### Finding the pressure that gives Al2GaInN4 (P-42m) the wanted density

Our question is this: which pressure brings the density of Al2GaInN4 (P-42m) to 5.184 g/cm³, to within 0.010 g/cm³? To find out, we run calculations with PBE in Quantum ESPRESSO 7.5. For this question, the runs are limited to 0, 2.5, 5 and 7.5 GPa. Other settings cannot be computed here.

The first run, at 7.5 GPa, gives 5.247 g/cm³. The current result is too high. We can use what we know, namely that pressure raises the density, to pick 2.5 GPa as the next setting. It gives 5.110 g/cm³.

Following a straight line through the last two runs, the target should be at about 5.2 GPa. So we try 5 GPa, the nearest available setting, and get 5.180 g/cm³. That is close enough to the target of 5.184 g/cm³, so the search stops here after three runs.